## Identification of a crystal with a specified maximum zone-centre phonon frequency without LO shift among crystals of space group R-3m

From a set of 12 crystals of space group R-3m, a crystal with a maximum zone-centre phonon frequency without LO shift of 702 cm⁻¹, allowing a deviation of 30 cm⁻¹, is to be found. Each candidate is calculated individually in GPAW at the PBE level.

Below, each candidate is listed with its mean nearest-neighbour distance from earlier calculations.

```
candidate,mean nearest-neighbour distance (Å)
SrMgSe2,2.90
SrMgI4,3.03
HfTiH4,1.95
Pb2SeS,3.03
SrMgCl4,2.71
NaYF4,2.27
AgBiS2,2.81
Ge2B13,1.81
MgZnSe2,2.70
Sn2SeS,2.95
Ge2SeS,2.75
AlCuTe2,2.82
```

In earlier results for crystals of space group R-3m, the maximum zone-centre phonon frequency without LO shift is mostly lower when the mean nearest-neighbour distance is larger. The selection of candidates is based on this. The search starts with AlCuTe2, which gives 257 cm⁻¹. The last result falls short of the target. A candidate with a smaller mean nearest-neighbour distance is therefore calculated: NaYF4 (2.27 Å), which yields 439 cm⁻¹. A smaller mean nearest-neighbour distance is sought in the next candidate because the last result lies below the target. This leads to HfTiH4, with 1.95 Å, which gives 1361 cm⁻¹. The search was concluded without a match after three runs. Based on the results obtained and the rule used to guide the search, the sought crystal is expected to have a mean nearest-neighbour distance between 1.95 Å and 2.27 Å, but none of the untried candidates falls within this range. The closest result was obtained for NaYF4, with 439 cm⁻¹.